A worked search: matching a target band gap among crystals that contain oxygen

Which of 10 crystals that contain oxygen has a band gap of 3.274 eV, within 0.100 eV? We calculate the band gap with LDA in GPAW, one candidate at a time. The structures used here were relaxed beforehand with PBE, another method. Here is the mean atomic mass of each candidate, known before the search begins.

| candidate | mean atomic mass (u) |
|---|---|
| ZrHfS3O (Amm2) | 63.6 |
| CsScMo2O8 (P-3m1) | 41.5 |
| ZrTi3O8 (P3m1) | 30.2 |
| ZrGeO4 (P4/nbm) | 38.0 |
| Ba3HfO5 (I4/mcm) | 74.5 |
| Na2Ta2S3O3 (R3) | 55.2 |
| MgHfO3 (I4/mcm) | 50.2 |
| SiGeSnO6 (P2) | 35.0 |
| Sc3AlO6 (Cm) | 25.8 |
| AlIn2Cu3O6 (C2/m) | 45.3 |

Among crystals that contain oxygen, earlier results show that the band gap is mostly smaller when the mean atomic mass is higher. This guides our choice of candidate.

First up is Na2Ta2S3O3, for which we obtain 1.058 eV. The result is below the target. Following the rule of thumb, we move to a lower mean atomic mass and choose Sc3AlO6 (25.8 u), which gives 3.582 eV. From a linear estimate through the last two points, the target lay near a mean atomic mass of 29.4 u. The nearest candidate left was ZrTi3O8, with 30.2 u. Its result was 3.334 eV. This lies within the tolerance, so the search ends with this crystal.